Among 9 films with (10-11) faces that contain oxygen, which one has an electron affinity of 2.457 eV to within 0.090 eV? I find out by calculating candidates one by one with HSE06, in the unnamed code.

From earlier calculations, the candidates have the band gaps shown here.

```
candidate        crystal structure    film  band gap (eV)
CaSnO3(10-11)                  R-3  13.6 Å            3.8
Sc6TeO12(10-11)                R-3  11.8 Å            4.7
TiZnO3(10-11)                  R-3  12.5 Å            4.7
SrTa2O6(10-11)               P-31m  10.4 Å            6.0
CoAs2O6(10-11)               P-31m   9.1 Å            3.7
GeO2(10-11)                 P3_121  13.8 Å            2.2
ZnGeO3(10-11)                  R-3   8.2 Å            3.6
MgGeO3(10-11)                  R-3   8.2 Å            4.2
ZrGe2O6(10-11)               P-31m  12.4 Å            5.0
```

Among films with (10-11) faces that contain oxygen, a larger band gap has mostly gone with a smaller electron affinity in earlier results. I let this guide which candidate to try. For MgGeO3(10-11), the first candidate, the result is 2.827 eV. Since the result lies above the target, I choose a candidate with a larger band gap. It is Sc6TeO12(10-11) (4.7 eV), and the result is 2.454 eV. This crystal meets the target of 2.457 eV, so the search ends here.